Which pressure gives MgScSe2I (I-4m2) a lattice parameter a of 4.1326 Å, within 0.0100 Å, is the question here, and calculations with r2SCAN in GPAW 26.7.0 settle it. Runs are available at 0, 1.5, 3, 4.5 and 6 GPa and at no other settings.

At 0 GPa, the first calculation yields 4.3157 Å. The current result is too high, and pressure usually shortens the lattice parameters. The next run therefore uses 1.5 GPa and yields 4.2470 Å. The linear estimate from the last two runs points to about 4.0 GPa. We run the nearest available setting, 4.5 GPa, and obtain 4.1335 Å. The value now falls within the tolerance, which ends the search after three runs.